At which pressure does the density of InCuO2 (P6_3/mmc) reach 6.680 g/cm³, within 0.020 g/cm³? We answer this with calculations using LDA in SIESTA. For this question, the runs are limited to 0, 2, 4 and 8 GPa. Other settings cannot be computed here.

The calculation at 0 GPa comes first and gives 6.574 g/cm³. Our result is too low, so we need to move the setting. We know that pressure raises the density. That points us to 2 GPa, which gives 6.670 g/cm³. That is close enough to the target of 6.680 g/cm³, so the search stops here after two runs.